### Searching crystals of space group P3m1 for a crystal of given maximum zone-centre phonon frequency without LO shift

Goal: find, among 11 crystals of space group P3m1, one with a maximum zone-centre phonon frequency without LO shift of 170.5 cm⁻¹ (±20.0 cm⁻¹). Each candidate is calculated in turn with PET-OMat-S in UPET.

The mean nearest-neighbour distance of every candidate is already known from previous calculations:

| candidate | mean nearest-neighbour distance (Å) |
|---|---|
| Nb2CoCuSn2 | 2.629 |
| Al3In3PN5 | 2.063 |
| VW3N4 | 1.962 |
| HfMoC | 2.182 |
| Fe2CuPd | 2.590 |
| VPbSbN | 2.323 |
| HfTaCrN3 | 2.151 |
| WMoSi2C4 | 1.932 |
| Cd3HgTe2Se2 | 2.752 |
| KNaSi7 | 2.649 |
| Ta3Nb5N8 | 2.237 |

The choice uses a trend from earlier results for crystals of space group P3m1: where the mean nearest-neighbour distance is larger, the maximum zone-centre phonon frequency without LO shift is mostly lower.

1. I started with Al3In3PN5. Its maximum zone-centre phonon frequency without LO shift comes out as 710.7 cm⁻¹.
2. Since the value is too high, the next candidate is KNaSi7, whose mean nearest-neighbour distance is larger (2.649 Å). Result: 351.4 cm⁻¹.
3. Above the target. A larger mean nearest-neighbour distance is tried with Cd3HgTe2Se2 (2.752 Å), which gives 174.5 cm⁻¹.

So this one matches 170.5 cm⁻¹, and the search ends here.